Finding the biaxial strain in the (110) plane at which the maximum atomic spin moment of FeNiB2 (I-4m2) is 0.797 μB, within 0.008 μB, took several PBEsol calculations in VASP, which I describe below. The settings open to us are -4.5, -3, -1.5 and 0 %, and no other values can be run.

The first setting was 0 %, with a result of 0.969 μB. With the first run at the very end of the range and its value too high, there was just one direction left to go. -1.5 % came next and gave 0.903 μB. A straight line through the last two runs reaches the target at about -3.9 %, and the nearest setting available is -4.5 %, which gave 0.802 μB. This run, at -4.5 %, gave 0.802 μB, which is close enough to 0.797 μB, and so three runs were enough.